# Crystals that contain potassium screened by elastic constant C13

The search covers 9 crystals that contain potassium. Goal: an elastic constant C13 of 17 GPa, within 1 GPa. Each candidate is run separately with PET-OMat-S in UPET 0.3.1. The mean nearest-neighbour distance of every candidate is known from earlier calculations and listed below.

```
candidate,structure,mean nearest-neighbour distance (Å)
K4MgAsP,R3m,2.9662
KSnAs,P6_3mc,2.9526
K2FeAuH6,P4/mmm,1.9244
KScFe2O4,P4/mmm,2.1438
KSbN2O8,R-3,1.5570
K2FeAgH6,P4/mmm,1.9340
K5LiSe3,P-62m,2.9539
K4PbP2,R-3m,3.0896
K2NbVO6,P4/mmm,2.1111
```

Earlier results for crystals that contain potassium show that a larger mean nearest-neighbour distance mostly goes with a lower elastic constant C13. This guides the choice. First up: KSbN2O8. Result: 22 GPa. Above target, so K2FeAuH6 is chosen for its larger mean nearest-neighbour distance of 1.9244 Å. It yields 17 GPa. Done in two runs: this crystal is the one that was looked for.